This search looks for the share of Ga replaced by Al that brings the density of GaCuO2 (R-3m) to 6.05 g/cm³ within 0.07 g/cm³. All runs use PBEsol in VASP. The available settings were limited to 0, 33.3, 66.7 and 100 %.

At 0 %, the first run yields 6.27 g/cm³. Starting at the edge of the range produced a result that was too high. The search therefore continues on the one remaining side with 33.3 %, for which the calculation gives 5.91 g/cm³. Since the target of 6.05 g/cm³ falls between the results for 0 % and 33.3 %, and no setting lies between these two, no run can meet the tolerance. Setting 33.3 % gives the closest value, 5.91 g/cm³. Interpolating linearly, the target would be reached at about 20 %.